The task is to find which of 10 crystals of space group C2/m has a mean nearest-neighbour distance of 2.3306 Å, within 0.0400 Å. The mean nearest-neighbour distance is calculated for one candidate at a time with rev-vdW-DF2 in VASP. For each candidate, the mean atomic mass is known in advance. The values are as follows.

| candidate | mean atomic mass (u) |
|---|---|
| CrPS3 | 36 |
| MgGeO2 | 32 |
| TiMoTe4 | 109 |
| InCuBr4 | 83 |
| InB2N3 | 30 |
| TiPS3 | 35 |
| ZrTi2Sn2Se10 | 81 |
| WSn2Se6 | 99 |
| SiPSe3 | 59 |
| AlP2N3 | 22 |

Earlier results for crystals of space group C2/m show that those with a higher mean atomic mass mostly have a larger mean nearest-neighbour distance. This guides the choice of candidates. For the first candidate, MgGeO2, the mean nearest-neighbour distance comes out as 2.0426 Å. This is below the target, so a crystal with a higher mean atomic mass is taken next: SiPSe3, with a mean atomic mass of 59 u. It gives 2.3379 Å. This meets the target within the tolerance, and the crystal sought is thus identified.